Which of 9 crystals of space group P4/nmm has a maximum zone-centre phonon frequency without LO shift of 275 cm⁻¹, within 9 cm⁻¹? The maximum zone-centre phonon frequency without LO shift is calculated with MACE-MPA-0 in MACE for one candidate at a time.

The table below lists the volume per atom of every candidate, taken from earlier calculations.

```
candidate  volume per atom (Å³)
LaFePS                    17.94
TaSiSb                    18.29
NaCdSi                    24.20
TaSiAs                    16.20
LiAuSb                    23.09
CuSnO2                    16.47
TaSiP                     14.92
AlAuSeO                   16.90
LuTiSi                    19.33
```

For crystals of space group P4/nmm, earlier results indicate that the volume per atom and the maximum zone-centre phonon frequency without LO shift mostly move in opposite directions: a larger volume per atom tends to accompany a smaller value of maximum zone-centre phonon frequency without LO shift. The choice of candidates follows this.

1. The calculation for LaFePS, taken first, yields 353 cm⁻¹.
2. Too high a value calls for a larger volume per atom, so LuTiSi (19.33 Å³) follows. It gives 296 cm⁻¹.
3. This result is too high, so the next candidate has a larger volume per atom: LiAuSb, with 23.09 Å³. It gives 278 cm⁻¹.

With this result the search for a crystal matching 275 cm⁻¹ is complete.